**On the biaxial strain in the (11-20) plane required for a target minimum direct gap in InGaZnO4 (R3m)**

The question addressed here is at which biaxial strain in the (11-20) plane the minimum direct gap of InGaZnO4 (R3m) equals 1.212 eV to within 0.010 eV. Calculations with PBEsol in VASP 6.6.1 are used to answer it. The available runs are restricted to the settings -3, -1.5, 0, +1.5 and +3 %.

The initial run is made at +1.5 % and gives 1.017 eV. The result lies below the target. To establish the direction, a second calculation is carried out at -1.5 %, which yields 1.180 eV. The direction of the last step was correct, but the target was not reached. Continuing to -3 % gives 1.211 eV. The result agrees with the target of 1.212 eV within the tolerance, so no further run is needed.